We want to find the biaxial strain in the (001) plane that brings the minimum direct gap of GaN (zinc blende) to 1.37 eV, give or take 0.02 eV, using PBEsol in VASP. Runs can be done at 0, +1, +2 and +3 %, but not at any setting in between or beyond.

A first calculation at 0 % yields 1.73 eV. Starting at one end of the range gave a value above what we want. From here the search can only go one way, so we try +1 %. The result is 1.61 eV. From a straight line through the two latest results, the target should be reached at about +3.0 %. Running at +3 %, the nearest option, gives 1.38 eV. That is close enough to the target of 1.37 eV, so the search ends after three runs.

The following table gathers the runs above, listed in the sequence in which they were performed.

```
strain (%)  minimum direct gap (eV)
0                              1.73
1                              1.61
3                              1.38
```